The search looks among 12 crystals that contain indium for one with an elastic constant C11 of 332.39 GPa, within 10.00 GPa. Candidates are calculated one by one with PBEsol in the unnamed plane-wave code. Below is the formation energy of each candidate, taken from earlier calculations.

<table>
<tr><th>candidate</th><th>formation energy (eV/atom)</th></tr>
<tr><td>Al3In2As2P3 (R3m)</td><td>−0.36</td></tr>
<tr><td>Al3GaInSb5 (R3m)</td><td>−0.10</td></tr>
<tr><td>Ga2InSb3 (I-4m2)</td><td>−0.09</td></tr>
<tr><td>AlIn3P3N (P3m1)</td><td>−0.13</td></tr>
<tr><td>Y3ScAl4In4N12 (P3m1)</td><td>−0.87</td></tr>
<tr><td>In4Sb3As (P-43m)</td><td>−0.09</td></tr>
<tr><td>AgInTe2 (R3m)</td><td>−0.17</td></tr>
<tr><td>Y2InN3 (P-3m1)</td><td>−1.18</td></tr>
<tr><td>Sc3AlInN5 (R3m)</td><td>−1.40</td></tr>
<tr><td>SrMg2InSn (I4mm)</td><td>−0.42</td></tr>
<tr><td>InCuAg2 (P-6m2)</td><td>0.12</td></tr>
<tr><td>AlGa3InAs5 (R3m)</td><td>−0.30</td></tr>
</table>

Among crystals that contain indium, a higher formation energy has mostly gone with a lower elastic constant C11 in earlier results. The search uses this to pick the next candidate. The search starts with Al3GaInSb5, which gives 91.52 GPa. With the value too low, the next candidate is Y2InN3, with a lower formation energy (−1.18 eV/atom). It yields 328.13 GPa. The crystal matches the target of 332.39 GPa. The search ends after two runs.